A target minimum direct gap among crystals of space group R3m

Calculations with HSE06 in VASP 6.6.1 are made, candidate by candidate, to find which of 13 crystals of space group R3m reaches a minimum direct gap of 1.948 eV within 0.100 eV. Structural relaxation had been carried out separately, with r2SCAN, prior to these calculations. For every candidate, the mean atomic mass is available in advance, as listed here.

```
candidate    mean atomic mass (u)
Mg2Zn2CdO5                     37
AlGa2In2Sb5                   100
Hg4PbTe4Se                    160
NaAsCO                         31
Tl3AsO3                       105
Al2In3As5                      77
Al4InP4N                       36
Ga3In2P5                       59
Al4GaAsP4                      38
GaInSb2                       107
MgZn2CdO4                      41
Al3In2As3P2                    60
Zn3CdSeS3                      60
```

Among crystals of space group R3m, a higher mean atomic mass has mostly gone with a smaller minimum direct gap in earlier results. The choice of candidate is guided by this.

1. The first candidate is GaInSb2, with a calculated minimum direct gap of 0.153 eV.
2. As the last value lies below the target, Al4GaAsP4, with a lower mean atomic mass of 38 u, follows. It yields 2.742 eV.
3. From a straight line through the two most recent points, a mean atomic mass of about 59 u is expected to meet the target. Among those left, Ga3In2P5 (59 u) is nearest, and its result is 1.683 eV.
4. With the result too low, MgZn2CdO4 is calculated next, as its mean atomic mass of 41 u is lower. The value obtained is 1.950 eV.

This is the crystal that was looked for. The search is concluded after four runs.